The band gap of crystals of space group Pc and the search for a target value

Which of 10 crystals of space group Pc has a band gap of 2.869 eV, within 0.100 eV? To answer this, the band gap was calculated one candidate at a time using PBE in ABINIT.

For each of the candidates, the formation energy had already been calculated previously, and the values are listed below.

<table>
<tr><th>candidate</th><th>formation energy (eV/atom)</th></tr>
<tr><td>HfGeO4</td><td>−2.499</td></tr>
<tr><td>HfTiTe4</td><td>−0.557</td></tr>
<tr><td>Mg2SiSnN4</td><td>−0.708</td></tr>
<tr><td>HfTiS4</td><td>−1.265</td></tr>
<tr><td>Cd2SiSnN4</td><td>−0.111</td></tr>
<tr><td>TaAlO4</td><td>−2.861</td></tr>
<tr><td>ZrHfO4</td><td>−3.409</td></tr>
<tr><td>HfTiSe4</td><td>−1.026</td></tr>
<tr><td>Zn2SiSnN4</td><td>−0.310</td></tr>
<tr><td>HfTiO4</td><td>−3.237</td></tr>
</table>

For crystals of space group Pc, earlier results indicate that a higher formation energy usually goes together with a smaller band gap. This helped in deciding which candidate to try.

1. Starting with HfTiSe4, the band gap comes out as 0.304 eV.
2. Because the last result is too low, HfTiO4 was taken next, as its formation energy of −3.237 eV/atom is lower, and the calculation gives 2.846 eV.

This meets the target of 2.869 eV within the tolerance, so the search ends with this crystal after two runs.